Finding the biaxial strain in the (001) plane that gives Sn (I4_1/amd) a chosen maximum zone-centre phonon frequency without LO shift

I tried to determine the biaxial strain in the (001) plane at which Sn (I4_1/amd) reaches a maximum zone-centre phonon frequency without LO shift of 111.97 cm⁻¹, allowing a deviation of 0.90 cm⁻¹. All runs were done with PET-OMAD-S in UPET. My calculations are limited to the settings 0, +0.8, +1.6 and +2.4 %.

The first calculation was at 0 %, and the result was 130.12 cm⁻¹.

I began with the extreme setting, but the value it gave was too high. All remaining settings lay on one side of it. With +1.6 % I obtained 118.15 cm⁻¹.

From a linear estimate based on the last two runs, the target should be at about +2.43 %. I ran the closest available setting, +2.4 %, and got 112.29 cm⁻¹.

The result is within the tolerance, which ended the search after three runs.